# Finding the thickness of a film with (110) faces at which BeS (zinc blende) reaches the wanted mean nearest-neighbour distance

At which thickness of a film with (110) faces does the mean nearest-neighbour distance of BeS (zinc blende) come to 2.0746 Å, within 0.0020 Å? We answer this with PBE calculations in Quantum ESPRESSO. Runs are possible only at 5.2, 8.6, 12.1 and 15.5 Å.

Starting at 5.2 Å gives 2.0485 Å. Result of the first run: too low, at the end of the range of settings. The search therefore continues on the one remaining side, with 8.6 Å, which gives 2.0628 Å.

The change went the right way but not far enough. Moving on to 12.1 Å gives 2.0740 Å. The result meets the target of 2.0746 Å within tolerance, and the search is complete.

Runs to date, in order of execution:

```
thickness (Å)  mean nearest-neighbour distance (Å)
5.2                                         2.0485
8.6                                         2.0628
12.1                                        2.0740
```